### Which biaxial strain in the (010) plane brings the mean nearest-neighbour distance of TaWN2 (Pmm2) to its target value

For TaWN2 (Pmm2) we set out to find the biaxial strain in the (010) plane at which its mean nearest-neighbour distance reaches 2.188 Å, within 0.001 Å, by calculation with PBEsol in the unnamed code. The calculations could only be carried out at -0.5, 0, +0.5 and +1 %, so the answer has to be read from these settings.

The search opened with a run at 0 %, which gave 2.195 Å.

Since stretching a crystal usually moves its atoms apart, and the value found so far was too high, the search shifted to -0.5 %, where the result was 2.188 Å.

The result matches the target of 2.188 Å within the tolerance, and with two runs made the search was finished.